The task was to identify, among 16 crystals of space group Cm, a crystal with a formation energy of -0.3335 eV/atom ± 0.0300 eV/atom. I calculated candidates one by one using PBEsol in VASP. Earlier calculations provide the mean nearest-neighbour distance for all candidates. I list them here.

```
candidate,mean nearest-neighbour distance (Å)
TiSn3TeSe3S4,2.5609
MgCd5SeS5,2.5095
K2BrClO6,1.8369
Al2GaPN2,1.9825
Al3Ga4Sb3N4,2.0983
AlGa2InSb2AsP,2.4862
NaGaHg2Se3S,2.4513
Mg3CuO4,2.0135
ZnCd3Te2SeS,2.5234
ScGa2In3As6,2.5256
Al2In4SbAs5,2.5593
AlInSbP,2.5252
MgZnCd4Te6,2.7271
In3TlBi2Sb2,2.8548
B6PN5,1.5967
TaNb3AsP3,2.5266
```

Earlier results for crystals of space group Cm show that those with a larger mean nearest-neighbour distance mostly have a higher formation energy. I use this to guide the choice.

My first calculation was for Al2In4SbAs5. It gave -0.2052 eV/atom. The result is above the target. Next came AlGa2InSb2AsP, with a smaller mean nearest-neighbour distance of 2.4862 Å, which gave -0.1908 eV/atom. Contrary to the rule of thumb, AlGa2InSb2AsP lies further from the target. The mean nearest-neighbour distance is evidently not all that counts, and I went on with further candidates. To bring the value down, I picked Al3Ga4Sb3N4, with a smaller mean nearest-neighbour distance (2.0983 Å), and got -0.3225 eV/atom. That matches the target of -0.3335 eV/atom within the tolerance, so this is the crystal I was after.